For MnGaNi2 (Heusler), we look for the biaxial strain in the (111) plane at which the mean nearest-neighbour distance equals 2.4192 Å within 0.0030 Å. Each run uses PBEsol in the unnamed plane-wave code. Our calculations admit no settings other than 0, +1.5, +3 and +4.5 %.

A first calculation at 0 % returns 2.4730 Å. An extreme setting starts the search, and its result exceeds the target. This leaves candidates on one side only. Among them, +1.5 % comes next and gives 2.4524 Å. A straight line through the last two runs reaches the target at about +3.9 %. The nearest available setting is +4.5 %, and it gives 2.4193 Å. The value falls within the tolerance, which concludes the search.